To find which of 11 crystals that contain indium reaches a band gap of 3.103 eV within 0.080 eV, the candidates are calculated one after another with VASP 6.6.1 at the LAK level. Structural relaxation preceded the calculations and was performed with PBE. The table below gives the mean atomic mass of each candidate, which is known beforehand.

| candidate | structure | mean atomic mass (u) |
|---|---|---|
| InAgSe2 | I-42d | 95.2 |
| GaIn3O6 | R3 | 51.0 |
| Ga2In2AsP3 | R3m | 67.1 |
| AlGa2In3N6 | P1 | 49.6 |
| MgIn2SbP | P6_3mc | 81.3 |
| In2Bi | P6/mmm | 146.2 |
| Al4GaIn2Sb7 | Imm2 | 90.0 |
| AlInO3 | R3 | 38.0 |
| AlIn3O6 | Cm | 46.7 |
| GaIn2Tl2Sb5 | Imm2 | 131.7 |
| ScGa2In3N6 | P3m1 | 51.1 |

The choice of candidates was guided by earlier results for crystals that contain indium, in which a higher mean atomic mass is mostly accompanied by a smaller band gap. The first candidate is In2Bi, whose band gap comes out as 0.000 eV. As the result falls short of the target, the search turns to a crystal with a lower mean atomic mass, namely AlInO3 (38.0 u), and obtains 3.048 eV. As this result meets the target within the tolerance, this crystal is the one being looked for, and the search was complete after two runs.